### Search among sheets that contain tin for a target band gap

Sought is a crystal among 8 sheets that contain tin whose band gap is 1.05 eV (within 0.05 eV). Candidates are calculated one after the other with r2SCAN+D3(BJ), using VASP 6.6.1. For reference, mean nearest-neighbour distance is listed below for all candidates, taken from calculations made earlier.

| candidate | form | mean nearest-neighbour distance (Å) |
|---|---|---|
| Zr2HfSnS8 | single layer | 2.5420 |
| ZrSnSe2S2 | single layer | 2.5993 |
| CdSnS2 | single layer | 2.5395 |
| SnTeS | 3 layers | 2.7274 |
| VSnSe4 | 2 layers | 2.5526 |
| ZrSnS4 | 3 layers | 2.5540 |
| Sn3Se2S2O2 | single layer | 2.3298 |
| Sn4TeSe4S3 | 2 layers | 2.6580 |

The candidates were chosen with the help of a trend seen in earlier results for sheets that contain tin: where the mean nearest-neighbour distance is larger, the band gap is mostly smaller. A first calculation for Sn4TeSe4S3 yields 0.90 eV. The result is below the target. ZrSnSe2S2, whose mean nearest-neighbour distance is smaller (2.5993 Å), is calculated next, and 0.18 eV is obtained. The result for ZrSnSe2S2 moved away from the target, against the rule of thumb, so the mean nearest-neighbour distance is not all that counts. The search is continued. Since the value is too low, a smaller mean nearest-neighbour distance is looked for. CdSnS2 (2.5395 Å) is chosen and gives 1.07 eV. The target of 1.05 eV is met by CdSnS2, with 1.07 eV. Three runs were needed.